Here's the question: at which pressure does the bulk modulus of CaF2 (fluorite) reach 85 GPa, to within 4 GPa? We answer it with PET-OMAD-S calculations in UPET 0.3.1. Here the choice is fixed in advance: a run is possible at 0, 4, 8 and 16 GPa and at no other setting.

Starting with 4 GPa, the result is 108 GPa. Higher than we want. A single run can't show the direction, so we take 0 GPa next and get 83 GPa. Close enough to 85 GPa, and the search ends after two runs.